The task is to find the pressure at which In2GeS4 (I-4m2) has a volume per atom of 20.81 Å³, to within 0.10 Å³. The calculations use PBEsol in SIESTA 5.4.2. Only the settings 0, 2, 4 and 8 GPa are available for runs.

Starting at 0 GPa gives 21.49 Å³. It is known that pressure lowers the volume per atom. The value so far is too high, so the next run uses 2 GPa, with a result of 20.84 Å³. This falls within the tolerance. The search is complete after two runs.